Target: a minimum optical phonon frequency of 162.11 cm⁻¹, within 3.00 cm⁻¹. Candidates: 11 crystals of space group P-62m that contain silicon. Method: PBEsol in the unnamed code, one crystal per run. For each candidate the mean atomic mass is known in advance. The values are as follows.

| candidate | mean atomic mass (u) |
|---|---|
| HfMoSi | 101 |
| TiPdSi | 61 |
| TiTaSi | 86 |
| ZrTiSi | 56 |
| TaMoSi | 102 |
| ZrPdSi | 75 |
| TiNbSi | 56 |
| ScPdSi | 60 |
| Pd2Si | 80 |
| Ti3Ta3SiGe2 | 96 |
| HfTiSi | 85 |

For crystals of space group P-62m that contain silicon, previous results indicate that the minimum optical phonon frequency mostly falls as the mean atomic mass rises: a higher mean atomic mass tends to mean a lower minimum optical phonon frequency. The choice of candidate follows this trend.

The first candidate is Ti3Ta3SiGe2, and its minimum optical phonon frequency comes out at 92.30 cm⁻¹.

That is below the target, so the next candidate should have a lower mean atomic mass: ZrTiSi, whose mean atomic mass is 56 u. It gives 163.32 cm⁻¹.

That result is within the tolerance, so this crystal is the one sought.